The question is at which pressure the lattice parameter a of Si5C3 (R3m) reaches 2.7121 Å, within 0.0009 Å. Calculations with PBE+D3(BJ) in VASP 6.6.1 answer it. Each run must use one of the settings 0, 1, 2 and 3 GPa.

Starting at 3 GPa gives a value of 2.7001 Å. The value so far is too low. It is known that pressure usually shortens the lattice parameters. The next setting is chosen on the side this points to. That setting is 2 GPa. It gives 2.7054 Å. Drawing a straight line through the last two results gives about 0.7 GPa. The closest setting available is 1 GPa. It yields 2.7119 Å. This lies within the tolerance, and the search ends.